## Pressure needed for a chosen band gap in Ga4As3P (P3m1)

I look for the pressure that gives Ga4As3P (P3m1) a band gap of 0.654 eV, within 0.020 eV. Method: PBE, run in CP2K. My choice is limited to 0, 1.5, 3, 4.5 and 6 GPa.

At 0 GPa the result is 0.308 eV. I started at one end of the available settings and the value was too low. Every remaining setting lies on one side. With 1.5 GPa the value is 0.458 eV. A linear estimate gives about 3.5 GPa. I take 3 GPa, the nearest setting, and get 0.587 eV. Closer, not there yet. I continue to 4.5 GPa and get 0.656 eV. This result is within the tolerance, so no further runs are needed. Between the runs, the exact target of 0.654 eV would lie at about 4.46 GPa.

For reference, I list the runs above in chronological order.

| pressure (GPa) | band gap (eV) |
|---|---|
| 0 | 0.308 |
| 1.5 | 0.458 |
| 3 | 0.587 |
| 4.5 | 0.656 |